The task is set for HfMoO5 (Pm). At which strain along [100] under uniaxial stress does its effective hole mass come to 2.034 mₑ, within 0.007 mₑ? Calculations with PBE in Quantum ESPRESSO 7.5 are used to answer this. The runs are limited to -3, -1.5, 0, +1.5 and +3 %.

The first run is made at −1.5 %. It gives 2.101 mₑ.

The value is too high. Which way to go cannot be told from one run. A second run at −3 % gives 2.159 mₑ.

A straight line through the last two results points to about +0.2 %. The closest available setting, 0 %, gives 2.061 mₑ.

By a linear estimate, about +0.8 % is needed. This is rounded to +1.5 %. There, 2.034 mₑ is obtained.

This is within the tolerance, and the search ends.

All runs described above are listed below in the order in which they were made.

\begin{tabular}{lr}
\hline
strain (\%) & hole mass (mₑ) \\
\hline
-1.5 & 2.101 \\
-3 & 2.159 \\
0 & 2.061 \\
1.5 & 2.034 \\
\hline
\end{tabular}